**Search for the biaxial strain in the (0001) plane that gives PtSnSe4 (P-3m1) a target volume per atom**

At which biaxial strain in the (0001) plane does the volume per atom of PtSnSe4 (P-3m1) come to 24.196 Å³, within 0.020 Å³? Calculations with rVV10, run in the unnamed code, are used to answer this. The available settings are limited to -0.75, 0, +0.75 and +1.5 %.

A first run at 0 % gives 24.246 Å³. The value so far is too high. Since stretching a crystal usually gives it more volume, −0.75 % was run next. It gave 24.153 Å³. −0.75 % and 0 % are neighbouring settings. The target of 24.196 Å³ lies between their results, but neither is within the tolerance. The closest is −0.75 %, with 24.153 Å³. Linear interpolation between the two results puts the target at about −0.40 %.